Which of 9 crystals that contain aluminium has a bulk modulus of 82.24 GPa, within 7.00 GPa? The bulk modulus is calculated for one candidate at a time, with SevenNet-l3i5 in SevenNet. The table below shows the volume per atom for each candidate. The values come from earlier calculations.

| candidate | volume per atom (Å³) |
|---|---|
| AlIn2Cu3O6 (P-3m1) | 12.8 |
| AlGa2As3 (Imm2) | 23.8 |
| NbAlRu2 (P4/mmm) | 14.8 |
| Mg3AlInO6 (R3m) | 11.8 |
| Al3InO6 (R-3) | 10.4 |
| LuAl2 (cubic Laves) | 19.4 |
| Ta2Al3Rh (P6_3/mmc) | 15.6 |
| Al3AsPN (P3m1) | 17.9 |
| AlRu2Mo (Heusler) | 14.3 |

We choose candidates using a trend in earlier results for crystals that contain aluminium. In these, the bulk modulus is mostly lower when the volume per atom is larger.

For Al3InO6, the first candidate, the calculated bulk modulus is 170.14 GPa. Too high. A crystal with a larger volume per atom is next. Ta2Al3Rh has 15.6 Å³ and gives 164.09 GPa. The value exceeds the target. LuAl2, whose volume per atom is larger at 19.4 Å³, is calculated next. It gives 83.57 GPa. This crystal is the one we looked for. The search ends here.